**Pressure as a means of setting the density of CuIrWMo (Pmm2)**

The question taken up next concerns CuIrWMo (Pmm2): which pressure gives it a density of 15.58 g/cm³, to within 0.05 g/cm³? It is settled by calculations with PET-OMat-S in UPET 0.3.1. Calculations are available at 0, 5, 10 and 20 GPa and at no other settings.

The first run, at 0 GPa, gives 15.27 g/cm³.

So far the result is too low. It is known that pressure raises the density, and this points the search toward 10 GPa. The value there is 15.83 g/cm³.

The linear estimate from the last two runs is about 5.5 GPa, and the nearest available setting, 5 GPa, yields 15.56 g/cm³.

Here the result agrees with the target of 15.58 g/cm³ to within the tolerance, and the search closes after three runs.